Target: a surface energy of 1.01 J/m², within 0.04 J/m². Candidates: 11 films that contain copper. Each is calculated in turn with EAM, using LAMMPS.

The mean nearest-neighbour distance of each candidate is known from earlier calculations and listed below.

| candidate | crystal structure | film | mean nearest-neighbour distance (Å) |
|---|---|---|---|
| Al2Cu3(001) | C2/m | 8.6 Å | 2.509 |
| TaCu(10-10) | R-3m | 4.0 Å | 2.592 |
| CuPd(110) | CsCl type | 10.7 Å | 2.576 |
| Al7Cu(110) | Pmmm | 11.4 Å | 2.759 |
| CoCu2Ag(11-20) | P3m1 | 3.9 Å | 2.505 |
| Cu3Pt2(10-11) | R-3m | 6.9 Å | 2.522 |
| TiCu(110) | P4/nmm | 6.6 Å | 2.604 |
| Al3Cu4(11-20) | R-3m | 6.7 Å | 2.538 |
| Co2Cu3(001) | Immm | 12.6 Å | 2.500 |
| CoCu5Pt(010) | Cm | 3.9 Å | 2.492 |
| Cu3Pd2(10-11) | R-3m | 7.0 Å | 2.536 |

For films that contain copper, a larger mean nearest-neighbour distance has mostly gone with a lower surface energy in earlier results, and the choice follows this.

1. First candidate: Al3Cu4(11-20), with 1.21 J/m².
2. The value exceeds the target, so the choice moves to a larger mean nearest-neighbour distance. CuPd(110) (2.576 Å) gives 1.55 J/m².
3. Against the rule of thumb, the result for CuPd(110) lies further from the target. Mean nearest-neighbour distance alone does not decide the outcome, and the search goes on. To lower the result, the next crystal has a larger mean nearest-neighbour distance: TiCu(110), 2.604 Å, giving 1.51 J/m².
4. Since the value is too high, the next candidate has a larger mean nearest-neighbour distance: Al7Cu(110), with 2.759 Å. Result: 1.00 J/m².

That is the crystal we were looking for, found after four runs.